# Determination of the share of Zn replaced by Mg at which Zn3HgSe2S2 (Amm2) attains a prescribed lattice parameter b

The task is to find the share of Zn replaced by Mg at which the lattice parameter b of Zn3HgSe2S2 (Amm2) reaches 8.2312 Å, within 0.0050 Å. This is answered by calculations with PBEsol in VASP 6.6.1. Calculations can be carried out only at the following settings: 0, 33.3, 66.7, 83.3 and 100 %.

At 100 %, the first calculation yields 8.2576 Å.

The first run, at the extreme setting, gave a value that was too high, which leaves only one direction open. The run at 83.3 % comes next and yields 8.2469 Å.

A straight line through the last two runs reaches the target at about 59 %. The nearest available setting is 66.7 %, which gives 8.2341 Å.

The result agrees with the target of 8.2312 Å within the tolerance, so the search is complete after three runs.